### Which of the crystals of space group P3m1 that contain phosphorus has the wanted effective electron mass

This section searches 10 crystals of space group P3m1 that contain phosphorus for one with an effective electron mass of 0.31 mₑ. A deviation of 0.02 mₑ is allowed. Each candidate is calculated separately with PBE+D3(BJ) in GPAW.

For each candidate, the band gap is already known from earlier work. The table shows these values.

| candidate | band gap (eV) |
|---|---|
| ZrPI | 1.392 |
| SnPF | 0.524 |
| SnPBr | 0.440 |
| Be2PI | 1.540 |
| Al3AsP2 | 1.312 |
| Zn2PI | 0.816 |
| AlGa2P3 | 1.513 |
| MgCdPI | 0.458 |
| Al3As2P | 1.358 |
| ZrPCl | 1.730 |

Earlier results for crystals of space group P3m1 that contain phosphorus show a trend. Those with a larger band gap mostly have a larger effective electron mass. We use this to guide the choice.

For the first run, I chose ZrPI. Its calculated effective electron mass is 0.67 mₑ. This result is too high. So the next candidate should have a smaller band gap. I chose Zn2PI, with a band gap of 0.816 eV. It gives 0.18 mₑ. This result is too low. So the next candidate should have a larger band gap. I chose Al3AsP2, with a band gap of 1.312 eV. It gives 0.32 mₑ. The target of 0.31 mₑ is met within the tolerance. The search over crystals took three runs.